### Share of N replaced by C as a means to set the lattice parameter c of YSc3Al2N6 (Cm)

The aim here is to find the share of N replaced by C that gives YSc3Al2N6 (Cm) a lattice parameter c of 7.740 Å, within 0.004 Å. All runs use PBEsol, in VASP. Values can be obtained at 0, 5.56, 8.33 and 16.67 %, but not in between.

The search starts at 8.33 %. This gives 7.791 Å. This is too high. One run does not show which way to go. So a second run is made at 5.56 %. It gives 7.802 Å. A linear estimate from the last two runs puts the target near 21.2 %. The closest available setting is 16.67 %, which gives 7.742 Å. This is within the tolerance. The search ends here.